At which strain along [0001] under uniaxial stress does TiSiC2 (P6_3mc) attain a transverse strain of 0.31 %, within a tolerance of 0.06 %? Calculations with LAK in VASP are used to answer this. Runs can be carried out at -3, -1.5, +1.5 and +3 % only.

The search begins at -3 %, where the result is 0.65 %. The present value is too high. As a crystal that is stretched in one direction usually shrinks across it, the appropriate next setting is -1.5 %. The calculation at this setting gives 0.31 %. The deviation from 0.31 % is within the tolerance. The search is therefore complete after two runs.